Calculations with optB88-vdW in SIESTA were used to find which of 11 crystals that contain selenium has a density of states near the Fermi level of 0.15 states/eV per atom, within 0.03 states/eV per atom. We calculated one candidate at a time. The crystal structures had been relaxed beforehand with a different method, r2SCAN+D3(BJ). The mean atomic mass of each candidate is already known and is listed below.

| candidate | mean atomic mass (u) |
|---|---|
| HfWSe3S (P3m1) | 105 |
| YNbTe2Se2 (P-6m2) | 99 |
| Pt2SnSe6 (P-3m1) | 109 |
| NbSnSe2S2 (P3m1) | 72 |
| Pt3Te4Se2 (Cm) | 139 |
| NbWSe3S (P3m1) | 91 |
| GaAsTeSe2 (R3m) | 86 |
| TiWSe3S (P3m1) | 83 |
| TaWSe3S (P3m1) | 106 |
| NaGaTeSe (P6_3mc) | 75 |
| HfTeSe (P2_1/m) | 128 |

In earlier results for crystals that contain selenium, crystals whose mean atomic mass is higher mostly have a lower density of states near the Fermi level. We rely on this trend when selecting candidates. The first candidate was NbWSe3S, with a density of states near the Fermi level of 0.52 states/eV per atom. Since the value was above the target, we chose a crystal with a higher mean atomic mass. The choice was Pt2SnSe6, at 109 u, which gave 0.10 states/eV per atom. Drawing a straight line through the last two results gives a mean atomic mass of about 107 u for the target. We chose TaWSe3S, at 106 u, and obtained 0.46 states/eV per atom. After three runs, no candidate met the search criterion. The values obtained, together with the selection rule, place the mean atomic mass of the sought crystal between 106 u and 109 u. No remaining untested crystal has a mean atomic mass in that range. The nearest value, 0.10 states/eV per atom, was obtained for Pt2SnSe6.